The question is at which shear strain between [001] and [110] the minimum direct gap of GaAs (zinc blende) reaches 0.20 eV, within 0.01 eV. Calculations with PBEsol in the unnamed plane-wave code provide the answer. Calculations are available only at 0, +2.25, +4.5 and +6.75 %, so the search is confined to these settings.

The search begins at +2.25 %, where the value is 0.33 eV. This is too high, and a single run does not show in which direction to move, so a second calculation is made at 0 %. It gives 0.42 eV. A linear estimate based on the two most recent runs places the target near +5.5 %, so the next calculation is made at +4.5 %, the closest available setting. It yields 0.25 eV. The straight line connecting the two latest results crosses the target at about +5.8 %, and the nearest available choice, +6.75 %, gives 0.20 eV. This lies within the tolerance, and the search ended there.